## Biaxial strain in the (0001) plane as a means of setting the volume per atom of CuRhO2 (R-3m)

At what biaxial strain in the (0001) plane does the volume per atom of CuRhO2 (R-3m) reach 11.704 Å³, within 0.020 Å³? We answer this with r2SCAN calculations in VASP. Runs are limited to -0.8, 0, +0.8 and +1.6 %, and no intermediate settings are available.

The first run, at -0.8 %, gives 11.638 Å³.

Physically, stretching a crystal usually gives it more volume. As the value so far is too low, the next run was made with +0.8 %, which yields 11.875 Å³.

Drawing a straight line through the two most recent points gives about -0.35 % for the target. The closest setting we can use is 0 %, and it yields 11.756 Å³.

The settings -0.8 % and 0 % are neighbours, and their results bracket the target of 11.704 Å³. Neither result is within the tolerance, so no setting satisfies the search. The best available is 0 %, which gives 11.756 Å³, while a linear estimate places the target at about -0.35 %.